Finding the biaxial strain in the (0001) plane that gives CdFe3Sn (R3m) its target mean nearest-neighbour distance

The question for CdFe3Sn (R3m) is at which biaxial strain in the (0001) plane its mean nearest-neighbour distance reaches 2.5629 Å, within 0.0005 Å. We answer it with PET-OMat-S calculations in UPET 0.3.1. For this study, runs are limited to -1.5, -0.75, 0, +0.75 and +1.5 %, with nothing in between.

First up is 0 %, giving 2.5681 Å.

So far the result is too high. We know that stretching a crystal usually moves its atoms apart, so that points to −1.5 % as the next setting. It gives 2.5626 Å. Done. At −1.5 % the result is 2.5626 Å, close enough to 2.5629 Å, and it took two runs.